Using MACE with MACE-MPA-0, candidates among 10 crystals that contain tin are calculated one by one until one has a volume per atom of 14.2 Å³, within 0.6 Å³. Listed below is the mean atomic mass of every candidate, known in advance.

| candidate | mean atomic mass (u) |
|---|---|
| TiSnO4 (Pmma) | 38.43 |
| TiPtSn2Se8 (C2/m) | 92.68 |
| SnS2 (rutile) | 60.94 |
| In3AgAu2Sn6 (Cm) | 129.88 |
| Sn7C (Cm) | 105.37 |
| SiSn3O8 (Pmmm) | 42.68 |
| Ba2TiSnO6 (Fm-3m) | 53.72 |
| Ba2SrSn3O9 (Cmmm) | 57.49 |
| Zn2SiSnO6 (R-3) | 37.35 |
| SrSi2Sn2 (P-3m1) | 76.24 |

Choice of candidate uses a trend from earlier results: among crystals that contain tin, those with a higher mean atomic mass mostly have a larger volume per atom.

1. For Zn2SiSnO6, taken first, the volume per atom is 10.7 Å³.
2. The result is below target. Next comes Ba2TiSnO6, whose mean atomic mass is higher at 53.72 u, and it gives 13.8 Å³.

Match found. The search ends with this crystal.